**Biaxial strain in the (001) plane needed to reach a target mean nearest-neighbour distance in LaMg (CsCl type)**

At which biaxial strain in the (001) plane does the mean nearest-neighbour distance of LaMg (CsCl type) reach 3.4067 Å, within 0.0010 Å? This is answered here by calculations with PBE in VASP 6.6.1. Keep in mind that runs exist only for -3, -2, -1 and 0 %, so the answer must be one of these settings.

At 0 %, the starting point, the result is 3.4306 Å. The value so far is too high. Since stretching a crystal usually moves its atoms apart, the next setting to try is -2 %, which gives 3.4135 Å.

A linear estimate from the last two results puts the target near -2.8 %. We run the closest available setting, -3 %, and obtain 3.4073 Å. This meets the target within the tolerance, and the search stops after three runs.

Each run mentioned above appears in the table below, listed in the order of execution.

| strain (%) | mean nearest-neighbour distance (Å) |
|---|---|
| 0 | 3.4306 |
| -2 | 3.4135 |
| -3 | 3.4073 |